For TaN (rock salt), the pressure giving a Fermi velocity of 10.191 ×10⁵ m/s within 0.010 ×10⁵ m/s is sought by calculation (r2SCAN, VASP). The calculations can be done at 0, 2.5, 5 and 7.5 GPa and at no other settings.

Starting at 0 GPa, the result is 10.120 ×10⁵ m/s. The starting setting was the end of the available range, and its value was too low. The search can move in one direction only. Next: 5 GPa, giving 10.264 ×10⁵ m/s.

The last two runs, joined by a straight line, put the target near 2.5 GPa. At 2.5 GPa, the nearest setting, the result is 10.193 ×10⁵ m/s. The target was 10.191 ×10⁵ m/s, and this result is within tolerance. Done.